### Finding the share of In replaced by Al that gives ScIn3O6 (R3) a target band gap

For ScIn3O6 (R3) we ask which share of In replaced by Al gives a band gap of 5.554 eV within 0.200 eV. The answer comes from a series of r2SCAN0 calculations carried out in VASP. The structures used here had already been relaxed with another method, PBEsol. Our choice is restricted to 0, 33.3, 66.7 and 100 %, because these are the only settings at which a run can be done.

We start at 66.7 % and obtain 6.390 eV.

Too high. With only one point we do not yet know which way to move, so we run at 33.3 % and get 5.503 eV.

This matches the target of 5.554 eV within the tolerance, so the search stops after two runs.

An interpolation between the runs puts exactly 5.554 eV at roughly 35.2 %.